### Strain normal to the plane of Ag2Au5 (R-3m) as a function of biaxial strain in the (0001) plane

PBE calculations in VASP locate the biaxial strain in the (0001) plane that gives Ag2Au5 (R-3m) a strain normal to the plane of 0.8 %, within 0.2 %. The setup permits calculations at -1.5, -0.75, +0.75 and +1.5 % and at no other settings.

The search begins at +1.5 %, which gives -1.6 %. The current result is too low, and a crystal that is stretched in a plane usually gets thinner across it. The search therefore tries +0.75 % next and obtains -0.8 %.

The linear estimate from the last two runs puts the target near -0.75 %. We run the closest setting, -0.75 %, and get 0.8 %. That result meets the tolerance, and the search ends after three runs.